Among 15 crystals that contain indium, we look for a band gap of 3.3 eV within 0.1 eV, calculating one candidate after another with HSE06@PBE in GPAW 26.7.0. The crystal structures had been relaxed with LDA before these calculations. The table below lists the mean atomic mass of each candidate, which is already known:

| candidate | structure | mean atomic mass (u) |
|---|---|---|
| Al2Ga3InN6 | Cm | 38.50 |
| In3AsP2 | Imm2 | 80.22 |
| AlGaIn2O6 | P-6m2 | 42.23 |
| In7BAs2P6 | Pm | 71.89 |
| AlGa2InP4 | Cm | 50.64 |
| Al2GaInO6 | Cm | 33.45 |
| Al2GaInSe6 | Cm | 71.23 |
| Al3In3As5P | P3m1 | 69.25 |
| AlIn7As2P6 | Pm | 72.90 |
| GaInS3 | Cm | 56.14 |
| GaIn3O6 | R3 | 51.02 |
| AlInAs2 | P-4m2 | 72.91 |
| GaInN2 | Pmn2_1 | 53.14 |
| In3AsP2 | P3m1 | 80.22 |
| Al2GaInS6 | Cm | 43.09 |

Among crystals that contain indium, a higher mean atomic mass has mostly gone with a smaller band gap in earlier results, and the search uses this as a guide. First, Al3In3As5P: the result is 1.4 eV. The result falls short of the target. We move to a lower mean atomic mass and take AlGaIn2O6 (42.23 u), which yields 3.7 eV. A linear estimate from the last two results gives a mean atomic mass of about 46.93 u. The closest remaining candidate is AlGa2InP4, at 50.64 u, which yields 2.1 eV. From the last two results, a linear estimate points to a mean atomic mass of roughly 44.33 u. Among those left, Al2GaInS6 is closest with 43.09 u. It returns 3.3 eV. With this, the crystal that was looked for is found.